The search covers 15 crystals that contain oxygen, looking for a mean nearest-neighbour distance of 2.11 Å within 0.02 Å. I calculated the mean nearest-neighbour distance for one candidate at a time, with PBEsol in VASP.

The mean atomic mass of every candidate was known beforehand. Here it is:

```
candidate      structure  mean atomic mass (u)
NaNdTa2O6          Fm-3m                 62.51
Li4MgZnSiGeO8         Pm                 21.63
CrMoO6            P42_12                 30.49
SrGeH2O4           I-42d                 28.28
MgZn2CdSi2O8          C2                 32.26
NiO2                I4/m                 30.23
Zr3PbO8             Cmmm                 50.74
Li2Si2O5            Ccc2                 16.67
Ba2AlSbO6          Fm-3m                 51.94
ScGa3O6               R3                 35.01
Ba2LaTaO6         P4/mmm                 69.05
La2CdNiO6            R-3                 54.49
AgNbO3               R3c                 49.75
NaIO3               P6_3                 39.58
SrCaHf2O6           Pmm2                 58.07
```

The choice is guided by earlier results for crystals that contain oxygen: in those, a higher mean atomic mass mostly came with a larger mean nearest-neighbour distance.

The first candidate is Li4MgZnSiGeO8, and its mean nearest-neighbour distance comes out at 1.80 Å.

Too low, so the next choice is a crystal whose mean atomic mass is higher. That is AgNbO3, at 49.75 u, and it comes out at 1.99 Å.

From a linear estimate based on the last two results, a mean atomic mass of about 67.51 u is needed. Among the remaining crystals Ba2LaTaO6, at 69.05 u, is nearest to that. It gives 2.26 Å.

The last two results, joined by a straight line, reach the target at a mean atomic mass near 58.33 u. SrCaHf2O6 is the nearest remaining candidate, at 58.07 u, and comes out at 2.11 Å.

That is close enough to 2.11 Å, so the search stops with this crystal.